### Searching films that contain indium for a target ionisation energy

Using PBEsol in CP2K, we calculate the ionisation energy of 12 films that contain indium one by one until we find a value within 0.09 eV of 4.90 eV. The structures used here were first relaxed with PBE. The tabulated values were then calculated on those fixed structures. Earlier calculations give the following values of band gap for the candidates:

| candidate | crystal structure | film | band gap (eV) |
|---|---|---|---|
| Sc4AlInN6(010) | Cmmm | 13.4 Å | 0.4 |
| AlIn4P5(11-20) | R3m | 6.2 Å | 0.7 |
| InAlN2(110) | I-42d | 8.4 Å | 0.8 |
| LiInTe2(110) | I-42d | 4.6 Å | 1.6 |
| SrIn2As2(11-20) | P6_3/mmc | 8.6 Å | 0.2 |
| Al5In2N7(0001) | – | 15 Å, In at the surface | 0.4 |
| AlInO3(010) | Cc | 12.3 Å | 2.0 |
| In2AsP(110) | I-42d | 17.2 Å | 0.5 |
| Ga2InBiAs2(11-20) | P3m1 | 4.3 Å | 1.2 |
| In3SbAsN(11-20) | P3m1 | 8.3 Å | 0.3 |
| In2O3(10-11) | R-3c | 4.6 Å | 1.0 |
| InBP2(11-20) | P3m1 | 3.7 Å | 0.9 |

Among films that contain indium, a larger band gap has mostly gone with a higher ionisation energy in earlier results, and this guides which candidate to try next.

We start with InAlN2(110). It gives 5.30 eV. That is above the target, so the next candidate should have a smaller band gap: In2AsP(110), whose band gap is 0.5 eV. It gives 4.94 eV. This is close enough to the target, and the search among the candidates ends here after two runs.